Question: at what share of Al replaced by Ga does the volume per atom of AlBPN (P3m1) reach 11.75 Å³, within 0.02 Å³? I answered this with MACE-MPA-0 calculations in MACE. The setting can only take the values 0, 33.3, 66.7 and 100 %.

At 66.7 % the result is 12.07 Å³. Too high. With a single point the direction is unknown, so a second run at 33.3 %: 11.93 Å³. That step went the right way but not far enough, so next is 0 %: 11.74 Å³. The target was 11.75 Å³, and this result is within the tolerance, which ends the search.